This search sought the biaxial strain in the (001) plane giving Al2In3As2P3 (Cm) a mean nearest-neighbour distance of 2.4496 Å, within 0.0010 Å. All runs used PBEsol with VASP. Runs were possible only at -1.5, -0.75, 0, +0.75 and +1.5 %.

The first run, at -0.75 %, gave 2.4368 Å. The last value came out too low. As stretching a crystal usually moves its atoms apart, the appropriate side was clear, and +0.75 % produced 2.4495 Å. This was within the tolerance, and the search for 2.4496 Å ended after two runs.